At which biaxial strain in the (010) plane does BN (Fmm2) attain an in-plane stress of -12.74 GPa, within 3.00 GPa? The question was addressed by a series of GFN1-xTB calculations in tblite. No settings other than -2.4, -1.2, +1.2 and +2.4 % are accessible in the calculations.

Starting at -2.4 % gave -29.31 GPa. It is known that more stretching needs more tensile stress. Because the current value is too low, +1.2 % was chosen next, and it yielded 12.07 GPa. Joining the last two results by a straight line puts the target at roughly -1.0 %. At -1.2 %, the nearest available setting, the result was -13.73 GPa. The required value of -12.74 GPa is reproduced within the tolerance. No further settings were tried.

The runs are summarised below in chronological order.

```
strain (%)  in-plane stress (GPa)
-2.4                       -29.31
1.2                         12.07
-1.2                       -13.73
```